Adjusting the biaxial strain in the (001) plane to set the minimum direct gap of HfTiO4 (I-4m2)

The task here is to find the biaxial strain in the (001) plane at which the minimum direct gap of HfTiO4 (I-4m2) comes to 4.201 eV, within 0.020 eV. We answer it by calculation with G0W0@PBE in VASP. A word on the structures: they were relaxed with PBEsol before the calculations reported here. Only a discrete set of settings can be examined here, namely -2.4, -1.2, 0, +1.2 and +2.4 %.

At 0 %, the starting point, the result is 4.265 eV. The value is too high. Since one run alone does not show which way to go, we make a second at -1.2 %, which gives 4.361 eV. The last two runs, joined by a straight line, point to roughly +0.8 %. At +1.2 %, the nearest available setting, the result is 4.191 eV. The result meets the target of 4.201 eV within the tolerance, which ends the search after three runs.

Taken together, the runs just described form the sequence shown in the table below.

| strain (%) | minimum direct gap (eV) |
|---|---|
| 0 | 4.265 |
| -1.2 | 4.361 |
| 1.2 | 4.191 |